Finding the strain along [100] under uniaxial stress that gives LuAgSe2 (P2_12_12_1) a chosen density

For LuAgSe2 (P2_12_12_1), the task is to locate the strain along [100] under uniaxial stress that gives a density of 7.96 g/cm³, with a tolerance of 0.01 g/cm³. The runs are done with PBEsol in VASP 6.6.1. Runs exist for -1.2, 0, +1.2 and +2.4 % and for no other settings, so the question has to be answered on this grid.

A first calculation at 0 % yields 8.00 g/cm³. Our current result is too high. We know from physics that stretching a crystal usually lowers its density. This points to +2.4 % as the next setting, and the calculation gives 7.93 g/cm³. Drawing a straight line through the last two results, we expect the target near +1.4 %. We run the closest available setting, +1.2 %, and obtain 7.96 g/cm³. Since this lies within the tolerance, no further runs are needed. In total the search took three runs.